Goal: a shear modulus of 16.25 GPa, within 3.00 GPa, among 11 crystals with the zinc-blende structure. Candidates are run singly with SevenNet-0 in SevenNet. For each candidate, the mean nearest-neighbour distance is available from earlier calculations. The values are as follows.

| candidate | mean nearest-neighbour distance (Å) |
|---|---|
| GaN | 1.968 |
| BN | 1.567 |
| InGe | 2.699 |
| AlN | 1.905 |
| NbC | 2.106 |
| InN | 2.190 |
| HfN | 2.126 |
| CuSe | 2.384 |
| MgTe | 2.819 |
| BP | 1.962 |
| TiC | 2.056 |

In earlier results for crystals with the zinc-blende structure, the mean nearest-neighbour distance and the shear modulus mostly move in opposite directions. A candidate with a larger mean nearest-neighbour distance is therefore expected to have a lower shear modulus. InGe is calculated first and gives 12.31 GPa. The result is below target. Next is CuSe, with a smaller mean nearest-neighbour distance of 2.384 Å, giving 14.48 GPa. That meets the target within the tolerance. This crystal is the one sought, and the search ends here.